Here is a search problem. Which of these 12 crystals of the CdI2 type has a lattice parameter a of 3.2911 Å to within 0.0800 Å? We answer it with LAMMPS at the EAM level, one candidate after another. Each candidate's mean atomic mass is known in advance and listed here.

```
candidate  mean atomic mass (u)
AgAu2                       167
FeCo2                        58
Co2Ag                        75
Ag2Pt                       137
Pd2Pt                       136
Mg2Pb                        85
FeMo2                        83
CoCu2                        62
NiPt2                       150
WMo2                        125
AgW2                        159
Co2Cu                        60
```

This trend holds for crystals of the CdI2 type in earlier results: a higher mean atomic mass mostly comes with a larger lattice parameter a. It helps us decide which candidate to try.

First up is FeCo2, with a result of 2.5131 Å.

Being below the target, the result points to a higher mean atomic mass. For Mg2Pb (mean atomic mass 85 u), the calculation gave 3.3225 Å.

The result is close enough, so the search can stop here with this crystal.